# Search for a target elastic constant C33 among crystals that contain aluminium

Among 14 crystals that contain aluminium, a crystal with an elastic constant C33 of 279.98 GPa, within 9.00 GPa, is sought. Candidates are calculated one after another with SevenNet-0, using SevenNet.

For each candidate, the volume per atom has already been calculated. The values are as follows.

```
candidate,structure,volume per atom (Å³)
Al4AsP3,R-3m,16.70
AlCo4Si,P-6m2,11.04
YTiAl2O6,P-3m1,11.01
AlB4Sb4N,R3m,16.95
AlIn2N3,P6_3mc,14.19
AlBSbN,P3m1,14.02
AlGa2N3,P6_3mc,11.35
Al2SbAs,R3m,26.60
YAl2InN4,P-42m,13.79
Al4Co,R-3m,14.97
AlCo2Mo,P4/mmm,12.29
AlInO3,R3m,11.26
Mg2Al3GaO8,R-3m,9.99
AlCoRh2,P-3m1,13.13
```

In earlier results for crystals that contain aluminium, the volumes per atom and elastic constants C33 mostly move in opposite directions: a larger volume per atom goes with a lower elastic constant C33. The search draws on this.

For AlB4Sb4N, the first candidate, the result is 137.71 GPa.

Because the result lies below the target, the choice falls on a crystal with a smaller volume per atom, namely AlCo4Si (11.04 Å³). The calculated value is 410.65 GPa.

The straight line defined by the two most recent results reaches the target at a volume per atom near 13.87 Å³. Accordingly, YAl2InN4 is calculated next, its volume per atom of 13.79 Å³ being the closest among those left. The result is 206.58 GPa.

From the last two results, a straight line gives a volume per atom of about 12.80 Å³ as the estimate for the target. The candidate closest to it among those remaining is AlCoRh2 (13.13 Å³), for which the calculation gives 194.47 GPa.

The result for AlCoRh2 moved away from the target, contrary to the rule of thumb, which shows that the volume per atom is not the only factor. The search continues. Since the value falls short of the target, the next candidate should have a smaller volume per atom. The calculation for AlInO3, whose volume per atom is 11.26 Å³, gives 283.92 GPa.

This crystal is therefore the one sought, and the search ends here.